The question is which biaxial strain in the (001) plane brings the density of ZrHf5N6 (P2/m) to 12.331 g/cm³, within 0.020 g/cm³. It is answered with PET-OMat-S in UPET. Values are available at -1, 0, +1 and +2 %. Other settings have no entries.

The search begins at 0 %, with a result of 12.591 g/cm³. The last value was too high. It is known that stretching a crystal usually lowers its density. The next run therefore uses +2 %, and the result is 12.319 g/cm³.

The target is met within the tolerance. The search ends after two runs. The runs can be interpolated. This puts exactly 12.331 g/cm³ at about +1.91 %.